Finding the biaxial strain in the (001) plane that gives Ta3Ru5W2 (P2/m) the wanted volume per atom

Using PBE in VASP, I search for the biaxial strain in the (001) plane at which the volume per atom of Ta3Ru5W2 (P2/m) equals 15.696 Å³, within 0.030 Å³. I can only run the calculation at the following settings: -2, -1, 0, +1 and +2 %.

I begin at −1 %, which gives 15.492 Å³. My result is too low at this point. Since stretching a crystal usually gives it more volume, the next setting should be 0 %. It gives 15.633 Å³. The direction was right and the step too small. At +1 %, further on, the value is 15.784 Å³. Between the neighbouring settings 0 % and +1 % the result passes 15.696 Å³, but neither of them comes within the tolerance. Of the two, 0 % is closer, giving 15.633 Å³. If I draw a straight line between them, it meets the target at roughly +0.4 %.